Which of 11 crystals of four elements has a Debye temperature of 390.89 K, within a tolerance of 20.00 K? To answer this, the Debye temperature of individual candidates is calculated in turn with PET-OMat-S in UPET. Earlier calculations provide the mean nearest-neighbour distance for every candidate. These values are collected below.

```
candidate          mean nearest-neighbour distance (Å)
Ta6VSiC4 (P-6m2)                                 2.294
Zr2Ti2VN5 (Immm)                                 2.164
Ta2Nb3CN4 (Amm2)                                 2.238
Zn2CdSe2S (I-4m2)                                2.472
Sc3GaIn2N6 (Pm)                                  2.217
TaVCN (Pmm2)                                     2.142
SrCaTi2O6 (Fm-3m)                                2.120
AlGa4InN6 (Cm)                                   1.959
HfCrWC3 (P3m1)                                   2.152
Pd3PtIr2Ge3 (Pm)                                 2.505
NiPtRh2Pb8 (P422)                                2.927
```

In selecting candidates, use is made of the observation, based on earlier results for crystals of four elements, that a larger mean nearest-neighbour distance is mostly associated with a lower Debye temperature.

1. As the first candidate, NiPtRh2Pb8 is calculated, yielding a Debye temperature of 149.18 K.
2. Since the result falls short of the target, the next candidate is chosen with a smaller mean nearest-neighbour distance. This is Pd3PtIr2Ge3, with a mean nearest-neighbour distance of 2.505 Å, and its calculation yields 238.91 K.
3. To raise the result, a candidate with a smaller mean nearest-neighbour distance is selected, namely Ta2Nb3CN4 (2.238 Å). It yields 645.38 K.
4. Drawing a straight line through the two most recent results, the target corresponds to a mean nearest-neighbour distance of roughly 2.405 Å. Among the candidates left, Zn2CdSe2S, with 2.472 Å, lies closest, and its calculation gives 252.21 K.
5. Linear estimation from the two latest results indicates a mean nearest-neighbour distance of about 2.389 Å. Of those remaining, Ta6VSiC4 (2.294 Å) is the nearest, and it gives 383.21 K.

The deviation from the target lies within the tolerance. This crystal is accordingly the one sought, found after five runs.